The task is to find the biaxial strain in the (11-20) plane for which the density of states near the Fermi level of FeNiGe (P6_3/mmc) equals 0.896 states/eV per atom, allowing 0.010 states/eV per atom. Runs are done with PBE in GPAW. Possible settings for the runs: 0, +0.8, +1.6 and +2.4 % only.

Began at 0 % and got 1.014 states/eV per atom. An end setting was used first and its value is too high. Only one side is left to search, and +0.8 % comes next, with 0.891 states/eV per atom. That meets the target of 0.896 states/eV per atom within tolerance. No further runs needed. For exactly 0.896 states/eV per atom, interpolation between the runs gives a setting of about +0.767 %.